This search asks which of 12 crystals of space group Cm reaches a band gap of 3.871 eV, within 0.100 eV. The band gap is computed for a single candidate at each step, with WC in ABINIT 10.8.3. We took structures that had already been relaxed with PBEsol. For every candidate, the mean atomic mass is already known and listed here.

| candidate | mean atomic mass (u) |
|---|---|
| ScAlGaInO6 | 35.2 |
| MgZn3O4 | 35.6 |
| TlGeI2Br | 122.1 |
| AlGa3As2P2 | 56.0 |
| AlGaIn2S5O | 50.3 |
| CdPbTe2 | 143.7 |
| ScAlInN3 | 38.1 |
| CsGeI2Br | 107.8 |
| Lu2AlGaS5O | 62.3 |
| CsSrI3 | 120.2 |
| Sc2AlInO6 | 32.8 |
| Sc2AlGaO6 | 28.3 |

Earlier results give us a hint for crystals of space group Cm. Those whose mean atomic mass is higher mostly have a band gap that is smaller, so we pick candidates with that in mind.

The search begins with CsSrI3, which gives 3.735 eV. Too low. We move to CsGeI2Br, whose mean atomic mass is lower at 107.8 u, and get 0.679 eV. The result for CsGeI2Br moved away from the target, against the rule of thumb, so the mean atomic mass is not all that counts. The search goes on. Since the result is below the target, we pick a crystal with a lower mean atomic mass, namely Sc2AlGaO6 (28.3 u). It gives 3.842 eV. That matches the target of 3.871 eV, so this is the crystal we were looking for, found after three runs.